## Matching a wanted ionisation energy within films with (10-10) faces

Which of 9 films with (10-10) faces has an ionisation energy of 5.36 eV, within 0.04 eV? Candidates are calculated one at a time, using WC in GPAW 26.7.0. Before these calculations, each structure was relaxed with PBE. Each candidate has a band gap from earlier calculations. These are listed below.

| candidate | crystal structure | film | band gap (eV) |
|---|---|---|---|
| ZnS(10-10) | wurtzite | 6.7 Å | 2.308 |
| ZnTe(10-10) | wurtzite | 3.8 Å | 2.270 |
| SiC(10-10) | P6_3mc | 5.4 Å, H-capped | 3.073 |
| Al6As5P(10-10) | P31m | 18.1 Å | 1.464 |
| SiO2(10-10) | R32 | 4.6 Å | 3.965 |
| CdTe(10-10) | wurtzite | 12.1 Å | 1.135 |
| CdSe(10-10) | wurtzite | 7.6 Å | 1.348 |
| Na3Sb(10-10) | P6_3/mmc | 4.6 Å | 0.403 |
| GaP(10-10) | wurtzite | 6.7 Å | 1.520 |

For films with (10-10) faces, band gap and ionisation energy tend to rise together. Earlier results show a larger band gap mostly paired with a higher ionisation energy. This steers the choice.

The opening candidate, CdSe(10-10), yields 5.79 eV. That is too high. The next candidate has a smaller band gap: CdTe(10-10), at 1.135 eV. It gives 5.35 eV. This crystal meets the target of 5.36 eV. The search stops.